To locate the strain along [001] under uniaxial stress that brings the maximum atomic spin moment of CdCoIrSi (P4mm) to 0.17 μB (tolerance 0.01 μB), we carried out a series of PBEsol calculations with GPAW. Calculations are available only at the following settings: -1, -0.5, 0, +0.5 and +1 %.

At -0.5 %, the calculation gives 0.23 μB. This lies above the target. A second run at -1 %, needed to determine the direction of change, yields 0.27 μB. The previous change moved the value away from the target. A run on the opposite side, at 0 %, yields 0.20 μB. Drawing a straight line through the two most recent runs gives an estimate of about +0.43 %. The nearest setting available is +0.5 %, which yields 0.17 μB. The result is within the tolerance, so no further runs were required.